Finding the biaxial strain in the (010) plane at which NaLi2Sc3N3Cl3 (Cm) reaches a target volume per atom

This search varies the biaxial strain in the (010) plane for NaLi2Sc3N3Cl3 (Cm) until its volume per atom comes within 0.04 Å³ of 14.93 Å³. Each run uses PBEsol in the unnamed code. Runs are possible only at -1.2, 0, +1.2 and +2.4 %.

The first try uses 0 % and yields 14.67 Å³. The current result is too low. It is known that stretching a crystal usually gives it more volume. This points to +1.2 %, which gives 14.95 Å³. The result is close enough to the target of 14.93 Å³. The search stops here. To reach 14.93 Å³ exactly, interpolation suggests a setting of about +1.11 %.